Calculations with PBE, performed in CP2K, are used to determine the pressure at which AlGaIn2S6 (P-6m2) attains a band gap of 0.32 eV, to within 0.01 eV. These calculations start from structures that had already been relaxed with r2SCAN. The set of settings at which calculations were possible is limited to 0, 0.5, 1, 1.5 and 2 GPa.

The first calculation, at 1.5 GPa, gives 0.35 eV.

Being too high, the first value calls for a second run, since the appropriate direction cannot be inferred from one result. At 1 GPa, the value is 0.32 eV.

The result is therefore within the tolerance, and the search concludes.